At which volume per atom does CdO (rock salt) have a pressure of 4.3 GPa? A deviation of up to 0.9 GPa is accepted. The search uses r2SCAN calculations run in the unnamed code. No runs can be made at settings other than 12.246, 12.321, 12.637, 12.946, 13.099, 13.418 and 13.809 Å³.

A first run at 13.099 Å³ gives -0.8 GPa. Status: the value is too low. Known relation: a smaller volume means a higher pressure. Next setting: 12.321 Å³. Result: 9.4 GPa. By a straight line through the last two points, the target lies near 12.710 Å³. 12.637 Å³ is the nearest setting available. It yields 4.8 GPa. This matches the target of 4.3 GPa closely enough. The search ends.

The following table gives every run described so far. The rows follow the order in which the runs were made.

| volume per atom (Å³) | pressure (GPa) |
|---|---|
| 13.099 | -0.8 |
| 12.321 | 9.4 |
| 12.637 | 4.8 |